Which biaxial strain in the (100) plane gives Ti2SiGe (Pmmm) the in-plane stress we want

Take Ti2SiGe (Pmmm). Which biaxial strain in the (100) plane gives it an in-plane stress of 2.165 GPa, to within 0.400 GPa? We'll find out by running PBE in the unnamed code. We can't pick any setting we like. We can run at -2.4, -1.2, +1.2 and +2.4 %, and only there.

The first run is at -2.4 %, and it gives -4.555 GPa. The last value was too low. We know more stretching needs more tensile stress. That tells us the side to search. +1.2 % is next, and it gives 2.103 GPa. This one is within the tolerance. So we are finished. It took two runs.